**Tuning the pressure to reach a chosen band gap for Mn2PCl (R-3m)**

Task: find the pressure that gave Mn2PCl (R-3m) a band gap of 0.756 eV, to within 0.010 eV. The calculations were done with PBE in SIESTA. Runs could be carried out only at 0, 1.5, 3, 4.5 and 6 GPa, so the search was restricted to these settings.

A first run was made at 0 GPa. It gave 0.914 eV.

With the first run at the end of the available range and its result too high, every remaining candidate lay on one side. We took 3 GPa next and obtained 0.784 eV.

Moving the right way but not far enough, we took a further step to 4.5 GPa. It gave 0.724 eV.

No setting met the target. The results for 3 GPa and 4.5 GPa, two neighbouring settings, bracketed 0.756 eV, but both lay outside the tolerance. The nearest was 3 GPa at 0.784 eV, and linear interpolation between them put the target at roughly 3.7 GPa.